The task is to identify, from 8 crystals of space group Amm2 that contain nitrogen, a crystal whose band gap equals 1.255 eV within 0.010 eV. I proceed candidate by candidate, calculating the band gap with HSE06@PBE in GPAW 26.7.0. The crystal structures used here had previously been relaxed with PBE+D3(BJ).

The candidates and their known mean atomic masses are as follows.

```
candidate  mean atomic mass (u)
Al2B4P3N3                  19.3
Ga2B4P3N3                  26.5
In2B4P3N3                  34.0
Al2B4AsN5                  20.2
GaB5PN5                    18.7
Al2B4SbN5                  24.1
Al2InBN4                   29.5
AlB5PN5                    15.2
```

My choice is guided by earlier results for crystals of space group Amm2 that contain nitrogen, in which those with a higher mean atomic mass mostly show a smaller band gap.

1. The first candidate is AlB5PN5, with a band gap of 1.500 eV.
2. As the value is too high, I went on to Ga2B4P3N3, whose mean atomic mass of 26.5 u is higher. The calculation gives 1.296 eV.
3. A linear estimate from the last two results places the target near a mean atomic mass of 28.8 u. The closest remaining candidate is Al2InBN4 (29.5 u), which gives 1.270 eV.
4. Too high. The next choice is therefore In2B4P3N3, with a higher mean atomic mass of 34.0 u. Its result is 1.260 eV.

With this, I have found the crystal sought. The search took four runs.